**AgInTe2 (chalcopyrite): adjusting shear strain ε_xz to reach a set energy above the undeformed crystal**

Task: find the shear strain ε_xz at which the energy above the undeformed crystal of AgInTe2 (chalcopyrite) reaches 2.3 meV/atom, within 0.1 meV/atom. Calculations with LDA in the unnamed plane-wave code answer this. Runs are possible only at +0.4, +0.8, +1.2 and +1.6 %.

The first run, at +0.8 %, gives 0.6 meV/atom.

So far the result is too low, and the energy rises as the crystal is deformed further. That points to +1.2 %, which gives 1.3 meV/atom.

The last step went the right way but not far enough. Next comes +1.6 %, further on. It gives 2.3 meV/atom.

Close enough to 2.3 meV/atom. The search stops after three runs.